Task: find the thickness of a film with (10-10) faces that gives WMo2 (CdI2 type) a mean nearest-neighbour distance of 2.62 Å, within 0.01 Å. The answer comes from EAM calculations done in LAMMPS 22 Jul 2025. A run can be set up at 3.8, 7.6, 11.5 and 15.3 Å, but not at any other setting.

At 7.6 Å, the first value is 2.67 Å. The result is too high, but a single run does not show the direction. The next run, at 15.3 Å, gives 2.70 Å. The value moved in the wrong direction. A run on the opposite side, at 3.8 Å, gives 2.62 Å. This is within the tolerance. The search is complete.

For reference, the runs described so far are listed below in their original order.

| thickness (Å) | mean nearest-neighbour distance (Å) |
|---|---|
| 7.6 | 2.67 |
| 15.3 | 2.70 |
| 3.8 | 2.62 |